Goal: among 10 crystals of three elements, find one with a volume per atom of 16.1 Å³ within 0.7 Å³. Each candidate is calculated in turn with WC using SIESTA. The table below lists the mean atomic mass of each candidate, which is already known.

```
candidate          mean atomic mass (u)
HfTiO4 (I4_1/a)                    48.4
TaNbP4 (Cm)                        66.3
Li8PbO6 (R-3)                      23.9
NaAuAs (P6_3/mmc)                  98.3
Zn2AsI (R3m)                       83.1
NaLiS2 (P3m1)                      23.5
MgHfN2 (I4_1/amd)                  57.7
ZrWTe8 (P422)                     129.6
HfTa3C4 (Pmmm)                     96.2
Pt4Pb7Sb (R3)                     196.0
```

Earlier results for crystals of three elements show that those with a higher mean atomic mass mostly have a larger volume per atom. This guides the choice.

With MgHfN2 as the starting point, the result is 11.1 Å³.

Since the result falls short of the target, NaAuAs follows, with a higher mean atomic mass of 98.3 u, and yields 22.4 Å³.

Linear estimate: a mean atomic mass near 75.7 u. The closest remaining candidate is Zn2AsI at 83.1 u, which yields 27.0 Å³.

This time the rule fails: Zn2AsI moves away from the target, so more than mean atomic mass is at play. The search proceeds. Since the result exceeds the target, TaNbP4 follows, with a lower mean atomic mass of 66.3 u, and yields 15.7 Å³.

The search ends here, after four runs: this crystal meets the target, 16.1 Å³.